At which biaxial strain in the (0001) plane does the strain normal to the plane of Hf2SeS3 (P3m1) reach 0.5 %, within 0.1 %? I answer this with PBE+D3(BJ) calculations in VASP. I can only run the calculations at -3, -1.5, +1.5 and +3 %, so the answer must be picked from these settings.

At −3 %, the first result is 1.1 %. The current result is too high. I use the fact that a crystal that is stretched in a plane usually gets thinner across it to choose the side, and run −1.5 %. The result is 0.5 %. That is close enough to 0.5 %, and the search ends.